### A search through crystals of four elements for a given minimum direct gap

One of 12 crystals of four elements is wanted with a minimum direct gap of 0.73 eV, within 0.10 eV. Candidates are calculated one at a time with PBE+D3(BJ), using VASP. Previous calculations supply the starting point here, namely the formation energy of each candidate:

```
candidate    structure  formation energy (eV/atom)
AlSb2AsP2           Cm                      0.0614
Al2B4PN5          Amm2                     -0.3386
AlCuCl2F2         P4mm                     -1.7729
Bi2IClO2        Pmn2_1                     -1.1697
AlGaSbAs           R3m                     -0.2060
AlGaBN3         P6_3mc                     -0.1752
Cd3Bi2S2Cl8       C2/m                     -0.9684
ScSbTeSe2         P2/m                     -0.8318
Bi3SbTe4Se2         Cm                     -0.2477
Sb2SeSI2        Pmn2_1                     -0.5073
Hf2Sn2Se5S3         Cm                     -0.9396
MgCdBr2Cl2          Cm                     -1.4855
```

Past results for crystals of four elements suggest that a higher formation energy mostly comes with a smaller minimum direct gap. The search leans on that tendency when picking candidates. The calculation begins with Bi2IClO2 and returns 2.13 eV. That is too high, so the next candidate should have a higher formation energy: Bi3SbTe4Se2, with -0.2477 eV/atom. It gives 0.26 eV. A straight line through the last two results puts the target at a formation energy of about -0.4794 eV/atom. Of the crystals left, Sb2SeSI2 comes closest with -0.5073 eV/atom, and it gives 1.51 eV. On a linear estimate from the last two results, the target lies at a formation energy near -0.3453 eV/atom. Al2B4PN5, with -0.3386 eV/atom, is the closest of the remaining crystals and gives 0.99 eV. After four runs, the search ends without a match. Judging by the results gathered so far and the rule that steered the search, the crystal we are looking for should have its formation energy somewhere between -0.3386 eV/atom and -0.2477 eV/atom, yet none of the candidates still untried falls in that window. The nearest result came from Al2B4PN5, at 0.99 eV.